## Adjustment of the biaxial strain in the (11-20) plane to reach a chosen minimum direct gap for GaAlN2 (P3m1)

At what biaxial strain in the (11-20) plane does the minimum direct gap of GaAlN2 (P3m1) reach 3.975 eV, to within 0.010 eV? This is answered with a series of G0W0@PBE calculations in VASP. All structures were first relaxed with PBE and then used unchanged in the calculations. Calculations can be carried out only at -2.4, -1.6, -0.8 and 0 %, so any answer is restricted to these settings.

We start at 0 %, which gives 3.892 eV. With the first run at the limit of the range giving too low a value, the remaining settings all lie on one side of it. Of these, −1.6 % is taken next. The result is 4.035 eV.

A straight line through the last two runs reaches the target at about −0.93 %. The nearest available setting is −0.8 %, which gives 3.968 eV. With this value inside the tolerance, the workflow finishes.